## Identifying a crystal with the required maximum atomic spin moment from among crystals of space group P-3m1

Which of 14 crystals of space group P-3m1 has a maximum atomic spin moment of 2.06 μB, within 0.20 μB? Candidates are calculated one by one, using PBE in VASP. Earlier calculations give the following values of mean nearest-neighbour distance for the candidates.

```
candidate  mean nearest-neighbour distance (Å)
Gd2SeO2                                 2.4605
Fe2Ni                                   2.4526
FeCo5                                   2.4826
EuCd2Sb2                                2.9981
EuMg2Sb2                                2.9665
HfCrN2                                  2.1759
MnMoP2                                  2.3575
TiCrTe2                                 2.8116
NbMnAs2                                 2.5335
MnNiBi2                                 2.7410
ZrCrN2                                  2.1771
NbMnP2                                  2.3950
NbMnSb2                                 2.7397
LiTl2FeF6                               2.1871
```

Earlier results for crystals of space group P-3m1 show that those with a larger mean nearest-neighbour distance mostly have a larger maximum atomic spin moment. This guides the choice of candidates.

Starting with MnMoP2, the maximum atomic spin moment comes out at 1.77 μB.

This is below the target, so a crystal with a larger mean nearest-neighbour distance was chosen next: NbMnP2, whose mean nearest-neighbour distance is 2.3950 Å. It gives 2.09 μB.

This crystal meets the requirement, and no further candidates need checking.